### Thickness of a film with (110) faces and the ionisation energy of BAs (zinc blende)

The task is to find the thickness of a film with (110) faces at which the ionisation energy of BAs (zinc blende) reaches 5.317 eV, within 0.005 eV. LDA calculations in GPAW 26.7.0 provide the answer. These calculations use structures previously relaxed with r2SCAN. The setup permits calculations at 6.8, 11.8, 16.9 and 22 Å and at no other settings.

Starting at 6.8 Å, the result is 5.501 eV. The search opens at the extreme end of the range, and the result there is too high. That leaves settings on one side only. We run 11.8 Å next and obtain 5.362 eV. The last step goes the right way but not far enough, so the next run moves on to 16.9 Å. It gives 5.320 eV. The result lies within the tolerance, which ends the search after three runs.